## Looking through crystals with the rock-salt structure for a crystal with a given lattice parameter a

This search asks which of 10 crystals with the rock-salt structure reaches a lattice parameter a of 4.655 Å, within 0.090 Å. The lattice parameter a is computed for a single candidate at each step, with PBE+D3(BJ) in Quantum ESPRESSO.

Here are the candidates together with their known mean atomic mass.

\begin{tabular}{lr}
\hline
candidate & mean atomic mass (u) \\
\hline
HgO & 108 \\
CdO & 64 \\
NaF & 21 \\
RbI & 106 \\
ZnO & 41 \\
CsF & 76 \\
KI & 83 \\
AlSb & 74 \\
NaCl & 29 \\
InTe & 121 \\
\hline
\end{tabular}

We let earlier results for crystals with the rock-salt structure guide the choice. In those, the ones with a higher mean atomic mass mostly have a larger lattice parameter a.

1. The search begins with InTe, which gives 6.181 Å.
2. With the result above the target, the next choice is CdO, which has a lower mean atomic mass of 64 u. Its result is 4.738 Å.

That lies close enough to 4.655 Å, so this is the crystal the search was meant to find.